Volume per atom of NaCl (rock salt) as a function of share of Cl replaced by Br

The question is at which share of Cl replaced by Br the volume per atom of NaCl (rock salt) comes to 24.00 Å³ to within 0.20 Å³. It is answered by calculations with PBEsol in VASP 6.6.1. The available settings are limited to 0, 25, 50, 75 and 100 %, and each run uses one of these.

The first run is made at 100 % and gives 25.87 Å³.

The first run used an end setting of the range and its result was too high, so only settings on one side remain. The next is 50 %, which gives 23.96 Å³. That lies within the tolerance, and no further runs are needed.